Searching among crystals that contain oxygen for a prescribed elastic constant C11

The elastic constant C11 is to be calculated, candidate by candidate, for 12 crystals that contain oxygen until one matches 67.33 GPa within 10.00 GPa. All runs use PBEsol in VASP 6.6.1.

For each candidate, the formation energy is known from earlier calculations and is listed below.

| candidate | structure | formation energy (eV/atom) |
|---|---|---|
| Sr2Ti2P2OF2 | I4/mmm | −2.465 |
| K2SrNb2O7 | I4/mmm | −2.749 |
| YAl3O6 | R-3 | −3.247 |
| Ba2CuIO2 | R-3m | −2.051 |
| Ba2AuClO2 | R-3m | −2.139 |
| SrTi2SnO6 | Fm-3m | −2.803 |
| La2Zr2O7 | Fd-3m | −3.618 |
| Rb2TaNbO6 | Fm-3m | −2.625 |
| Li5AgSO2 | P4/mmm | −1.414 |
| LiNbO2 | P6_3/mmc | −2.533 |
| YAuO2 | R-3m | −2.305 |
| BSbO4 | I-4 | −1.693 |

Earlier results for crystals that contain oxygen show that a higher formation energy mostly goes with a lower elastic constant C11, which guides the choice of candidates.

The search begins with YAl3O6. Its calculated elastic constant C11 is 360.15 GPa. Since the value lies above the target, we choose Ba2CuIO2, a crystal with a higher formation energy (−2.051 eV/atom). It returns 68.49 GPa. This is the crystal sought, and the search ends after two runs.